**Finding a crystal with a given effective electron mass among crystals that contain rubidium**

Target effective electron mass 0.41 mₑ, tolerance 0.03 mₑ, among 12 crystals that contain rubidium. Calculations one candidate at a time, PBE+D3(BJ) in VASP.

Earlier calculations give the following band gap for the candidates.

| candidate | band gap (eV) |
|---|---|
| Rb2CdI4 (I4/mmm) | 1.6 |
| RbSnBr3 (cubic perovskite) | 0.3 |
| Rb3HI2 (P4/mmm) | 3.2 |
| RbKBr2O8 (R3m) | 2.8 |
| RbNaCl2O8 (R3m) | 4.5 |
| CsRbCd2Br6 (Fm-3m) | 0.8 |
| RbLiBr2O8 (R3m) | 2.5 |
| RbNaI2O8 (R3m) | 2.4 |
| RbAlPBr (Cc) | 2.1 |
| Rb2CdCl4 (I4/mmm) | 3.2 |
| Rb2CdICl3 (Immm) | 2.4 |
| Rb2S (antifluorite) | 2.1 |

Guide for the search: in crystals that contain rubidium, earlier results pair a larger band gap mostly with a larger effective electron mass.

First candidate: RbNaI2O8, with an effective electron mass of 0.89 mₑ. Since the value is above the target, CsRbCd2Br6 follows, with its smaller band gap of 0.8 eV. It gives 0.15 mₑ. A linear estimate through the last two points gives a band gap of about 1.4 eV. Candidate Rb2CdI4 (1.6 eV) is nearest and gives 0.45 mₑ. End of search, three runs in total. By the results and the rule used to choose candidates, the band gap sought lies between 0.8 eV and 1.6 eV. No untried candidate has a band gap in this window. Closest: Rb2CdI4, with 0.45 mₑ.